I looked for a crystal among 15 films with (110) faces that contain oxygen whose band gap is 1.71 eV to within 0.10 eV, computing one at a time with PBEsol in Quantum ESPRESSO 7.5. Previous calculations provide the mean nearest-neighbour distance for each candidate, listed below.

```
candidate      crystal structure                     film  mean nearest-neighbour distance (Å)
Ba2YNbO6(110)              Fm-3m                    5.9 Å                                 2.11
TiO2(110)               P4_2/mnm                   16.2 Å                                 1.89
HfTiO4(110)                 C2/m                    7.2 Å                                 1.88
TaRhO4(110)               I4_1md                    4.7 Å                                 1.91
NaAgO(110)          half-Heusler                    5.9 Å                                 2.14
Zn2CdO3(110)              I4/mmm                    9.0 Å                                 2.12
ZnCdO2(110)               P4/mmm                    9.1 Å                                 2.17
YNbO4(110)                  C2/c                    9.5 Å                                 1.94
Y2Si2O7(110)                C2/m                   10.7 Å                                 1.74
SnO2(110)                 rutile                   10.1 Å                                 2.03
ZrHfO4(110)               I4_1/a                    3.6 Å                                 1.98
RuO2(110)               I4_1/amd                    4.0 Å                                 1.89
HfSiO4(110)                F-43m                   11.7 Å                                 1.67
LaO(110)               rock salt                    5.4 Å                                 2.46
Nb4SbO5(110)                   –  10 Å, Sb at the surface                                 2.04
```

The choice uses a trend from earlier results for films with (110) faces that contain oxygen: where the mean nearest-neighbour distance is larger, the band gap is mostly smaller.

1. I started with TaRhO4(110). Its band gap comes out as 0.90 eV.
2. Fell short. Next, HfTiO4(110), whose mean nearest-neighbour distance is smaller at 1.88 Å, gives 3.53 eV.
3. Too high. A larger mean nearest-neighbour distance should help, so TiO2(110) (1.89 Å) comes next and yields 1.67 eV.

That is the one, so no further candidates need to be checked.